At which pressure does the mean nearest-neighbour distance of HfAl2PbO6 (P4/mmm) reach 1.9684 Å, within 0.0007 Å? Runs with r2SCAN in VASP answer this. The available settings are 0, 2, 4 and 6 GPa. No other setting can be run.

First, 0 GPa: the run gives 1.9788 Å.
It is known that pressure usually brings the atoms closer together. Because the current value is too high, the next run used 4 GPa and obtained 1.9687 Å.
Since the result is within the tolerance, the search ends.